Worked example: the number of layers at which Ge2SeS (Pmc2_1) reaches a given band gap

Here the number of layers is varied until the band gap of Ge2SeS (Pmc2_1) lies within 0.030 eV of 1.981 eV. Every run uses HSE06@PBE and the program GPAW 26.7.0. All geometries were taken from earlier relaxations with rVV10. It should be borne in mind that the computations are limited to 1, 2, 3 and 4 layers.

We begin at 4 layers and obtain 1.477 eV. With the first run made at a limit of the range and its value too low, settings on only one side are left for consideration. 2 layers is selected next. The result is 1.827 eV.

Not far enough yet, although the direction is right. A run further on, at 1 layer, returns 2.001 eV. This meets the target of 1.981 eV within the tolerance, and the search ends after three runs.